# Search for a specified change in volume per atom among bismuth-doped crystals

Which of 13 bismuth-doped crystals has a change in volume per atom of 1.340 %, to within 0.100 %? To answer this, the change in volume per atom is calculated for individual candidates in turn, using r2SCAN in VASP 6.6.1.

Values of the distance to the site's neighbours from earlier calculations are available for all candidates and are tabulated below.

| candidate | crystal structure | defect | mean distance to neighbours (Å) |
|---|---|---|---|
| Sc5Pb3 | P6_3/mcm | Bi-doped, cell of 32 atoms | 3.211 |
| SnSiO4 | P2_1 | Bi-doped, cell of 24 atoms | 2.209 |
| Sr3GeO5 | P-43m | Bi-doped, cell of 36 atoms | 2.091 |
| NaLuS2 | R-3m | Bi-doped, cell of 28 atoms | 3.010 |
| GeSnO4 | I-4m2 | Bi-doped, cell of 30 atoms | 2.166 |
| HfSi2 | Cmcm | Bi-doped, cell of 30 atoms | 2.839 |
| ZrGeO4 | Pmn2_1 | Bi-doped, cell of 24 atoms | 2.194 |
| Zn2BeCd3S6 | P3m1 | Bi-doped, cell of 36 atoms | 2.743 |
| TiSn3SeS7 | Cm | Bi-doped, cell of 24 atoms | 2.719 |
| PtSn | NiAs type | Bi-doped, cell of 32 atoms | 2.828 |
| SnPbTeS | R3m | Bi-doped, cell of 28 atoms | 3.170 |
| Ca2Br3Cl | Pm | Bi-doped, cell of 24 atoms | 3.129 |
| TaC | rock salt | Bi-doped, cell of 54 atoms | 2.338 |

The selection relies on a trend seen in earlier results for bismuth-doped crystals: those with a larger distance to the site's neighbours mostly have a smaller change in volume per atom. For Bi-doped Sr3GeO5, the first candidate, the calculated change in volume per atom is 3.881 %. The result lies above the target, so Bi-doped PtSn is taken next because of its larger distance to the site's neighbours of 2.828 Å. It gives 0.841 %. Drawing a straight line through the two most recent results gives a distance to the site's neighbours of roughly 2.707 Å. Among those left, Bi-doped TiSn3SeS7 (2.719 Å) is nearest and yields 1.990 %. The linear estimate based on the last two results corresponds to a distance to the site's neighbours of approximately 2.781 Å. The next candidate is therefore Bi-doped Zn2BeCd3S6, with 2.743 Å, which gives 1.308 %. The crystal sought has thus been found after four runs.